Finding the strain along [11-20] under uniaxial stress at which HfMoP2 (P-3m1) reaches a target volume per atom

Question: at which strain along [11-20] under uniaxial stress does the volume per atom of HfMoP2 (P-3m1) reach 16.34 Å³, within 0.01 Å³? Calculations with PBE in GPAW answer it. Runs are possible only at 0, +1.2, +2.4 and +3.6 %.

Starting at 0 %, the calculation returns 16.16 Å³. The value so far is too low. Since stretching a crystal usually gives it more volume, the next run uses +2.4 %. It gives 16.35 Å³. The value falls within the tolerance. No further run is needed. By interpolation between the runs, exactly 16.34 Å³ would lie near +2.27 %.